Our question: among 12 crystals of 5 elements, which one has a band gap of 4.56 eV, to within 0.20 eV? Each candidate is calculated separately with MS2 in GPAW 26.7.0. The geometry of each crystal comes from an earlier relaxation with PBEsol, a separate method. We already have the mean atomic mass for all the candidates, as listed here.

| candidate | mean atomic mass (u) |
|---|---|
| Si4GeSn2PbC4 (Cm) | 56.47 |
| Zn6Be2TeSeS6 (Pm) | 50.58 |
| ScInSiSnO7 (P1) | 38.05 |
| KLiTaNbO6 (F-43m) | 41.59 |
| BaSrZrHfO6 (F-43m) | 59.07 |
| Ni2AgAuPd2Sn2 (P3m1) | 109.06 |
| TaNbAl2Pb4O12 (I4/mmm) | 67.43 |
| Al3GaSbAs2P (Pm) | 56.66 |
| Li3AlGa2S3O3 (P1) | 27.62 |
| AlGaIn3As2P3 (Pm) | 68.39 |
| SrCaTaGaO6 (I-4) | 47.44 |
| Ga5InSb2AsP3 (Pm) | 72.90 |

A useful pattern from earlier results: among crystals of 5 elements, a higher mean atomic mass mostly comes with a smaller band gap. We will use this as a guide. First up is Ni2AgAuPd2Sn2, for which we obtain 0.00 eV. Since the value falls short, we look for a lower mean atomic mass. SrCaTaGaO6 has 47.44 u, and its result is 4.53 eV. This crystal matches the target closely enough, and the search is complete.